From a set of 10 crystals that contain sulfur, a crystal with a density of 6.00 g/cm³, within 0.10 g/cm³, is to be found by successive MS2 calculations with VASP 6.6.1. Known values of the mean atomic mass are given for all candidates in the following table.

```
candidate  structure  mean atomic mass (u)
Zn2SeS         P-4m2                    60
K2Y2S3O           Pm                    46
Cd4TeSeS2         Cm                    90
KNbS3            R3m                    46
Hg2SeS         P-4m2                   128
Cd2SeS        P6_3mc                    84
Ge4Te3S        Pm-3m                    88
CoCu2SnS4       Fmm2                    54
PbS         P6_3/mmc                   120
Mg4HfTiS8     P222_1                    41
```

Earlier results for crystals that contain sulfur show that a higher mean atomic mass mostly goes with a higher density, and this trend is used to guide the choice of candidates.

The search begins with Zn2SeS, for which a density of 4.80 g/cm³ is calculated.

As the result is too low, Ge4Te3S is calculated next, its mean atomic mass of 88 u being higher. It yields 6.03 g/cm³.

With this value, the target of 6.00 g/cm³ is reached, and this crystal was taken as the answer after two runs.